Among crystals of space group P4mm: a crystal with a specified elastic constant C44

This brief searches 9 crystals of space group P4mm for an elastic constant C44 of 98 GPa within 1 GPa. Candidates are calculated one by one with EAM in LAMMPS. Below is the mean nearest-neighbour distance of each candidate, taken from earlier calculations.

```
candidate     mean nearest-neighbour distance (Å)
Co3Au5                                     2.6310
FeNi3Pd2                                   2.5516
Co3Ni3Cu2                                  2.5089
Fe2Co3Ag3                                  2.5492
Co3Cu3Pt2                                  2.5419
Fe3Ni3Pt2                                  2.5274
Fe2Co3Cu2Pt7                               2.6085
CoCu2Ag3                                   2.6292
FeCo2Pd                                    2.5121
```

Earlier results suggest that, within crystals of space group P4mm, the elastic constant C44 is mostly lower where the mean nearest-neighbour distance is larger. This informs the next choice.

Candidate one is Co3Cu3Pt2: 84 GPa. The last result is too low, so a crystal with a smaller mean nearest-neighbour distance comes next: Co3Ni3Cu2, at 2.5089 Å. It gives 109 GPa. A straight line through the last two results puts the target at a mean nearest-neighbour distance of about 2.5234 Å. Of those left, Fe3Ni3Pt2 comes nearest (2.5274 Å) and gives 98 GPa. That matches the target of 98 GPa within the tolerance, so this is the crystal looked for, found after three runs.